Which of 9 crystals of space group Pm-3m had an elastic constant C11 of 159.9 GPa, within 20.0 GPa? The elastic constant C11 was calculated for one candidate at a time with PBEsol in VASP 6.6.1.

Previous calculations supplied the starting point, namely the mean nearest-neighbour distance of each candidate, listed here.

```
candidate	mean nearest-neighbour distance (Å)
Ba3PN	2.90
GaCo3N	2.00
Sc3PbC	2.44
Ca4Te3Se	3.10
LaRh3B	2.29
Li3BrO	2.13
HfV3C4	2.13
GaFe3C	2.01
Mg3GaC	2.37
```

Previous calculations on crystals of space group Pm-3m had shown a tendency for the elastic constant C11 to be lower when the mean nearest-neighbour distance was larger. That tendency guided which candidate came next. First came GaFe3C, and its elastic constant C11 turned out to be 498.8 GPa. With the result too high, the next pick was Sc3PbC, whose mean nearest-neighbour distance was larger at 2.44 Å. It gave 229.8 GPa. Since the value was above the target, Ba3PN was tried next, with a larger mean nearest-neighbour distance of 2.90 Å. The result was 93.9 GPa. The search ended without a match. Judging by the results so far and the rule that had guided the search, the crystal we wanted should have had a mean nearest-neighbour distance between 2.44 Å and 2.90 Å, yet none of the untried candidates fell in that range. The closest result, after three runs, was that of Ba3PN, at 93.9 GPa.